The electron affinity is calculated with LDA in VASP 6.6.1 for one candidate at a time, until one of 11 films with (100) faces gives 3.564 eV within 0.100 eV. Structures relaxed beforehand with PBE were used.

From previous calculations, the band gap is available for each candidate. These values are given below.

| candidate | crystal structure | film | band gap (eV) |
|---|---|---|---|
| TiWO5(100) | Pmn2_1 | 9.5 Å | 1.033 |
| AlB2N3(100) | Imm2 | 5.5 Å | 2.541 |
| BaClF(100) | P4/nmm | 11.1 Å | 4.898 |
| Si2GeC(100) | Pmn2_1 | 8.6 Å | 0.360 |
| Y2ScInN4(100) | I-4m2 | 12.0 Å | 1.097 |
| MgSiN2(100) | Pna2_1 | 10.6 Å | 2.128 |
| AlIn2As3(100) | I-4m2 | 6.4 Å | 0.330 |
| Na4ZrCO6(100) | C2 | 14.0 Å | 2.926 |
| La4Y2O9(100) | C2/m | 13.5 Å | 1.646 |
| Al2O3(100) | C2/m | 11.6 Å | 4.167 |
| SiGe2(100) | Pmn2_1 | 8.0 Å, H-capped | 1.146 |

For films with (100) faces, earlier calculations indicate that the electron affinity is mostly smaller where the band gap is larger. Candidates are selected with this in mind.

The first candidate is La4Y2O9(100), with an electron affinity of 2.469 eV. The result is too low. AlIn2As3(100), whose band gap is smaller at 0.330 eV, follows and gives 4.879 eV. From a straight line through the two latest results, a band gap of about 1.048 eV is expected. Of the remaining crystals, TiWO5(100) (1.033 eV) is nearest, giving 5.872 eV. The result for TiWO5(100) moved away from the target, against the rule of thumb, so the band gap is not all that counts. The search is continued. Since the value is too high, SiGe2(100) is calculated next for its larger band gap of 1.146 eV. The result is 3.545 eV. The crystal sought is thus identified after four runs.